This search varies the biaxial strain in the (001) plane for SnO2 (rutile) until its volume per atom comes within 0.030 Å³ of 12.463 Å³. Each run uses revTPSS in VASP. Runs are possible only at -1.6, -0.8, 0, +0.8 and +1.6 %.

The first run, at -1.6 %, gives 12.077 Å³.

The current result is too low. It is known that stretching a crystal usually gives it more volume. This points to 0 %, which gives 12.319 Å³.

The linear estimate from the last two runs is about +0.95 %. We run at +0.8 %, the closest available setting, and get 12.446 Å³.

The value falls within the tolerance. No further run is needed.